At which biaxial strain in the (001) plane the density of Ge (diamond) reaches 5.28 g/cm³, within 0.01 g/cm³, is determined below by a series of PBEsol calculations in GPAW. The available runs are restricted to the settings -1, -0.5, 0, +0.5 and +1 %.

At 0 %, the first run yields 5.24 g/cm³.

As the current value is too low and stretching a crystal usually lowers its density, the search moves to -1 %. The result there is 5.31 g/cm³.

Drawing a straight line through the two most recent results gives about -0.57 % for the target. The run at -0.5 %, the nearest available setting, gives 5.28 g/cm³.

The value is within the tolerance of the target, so the search stops here, after three runs in total.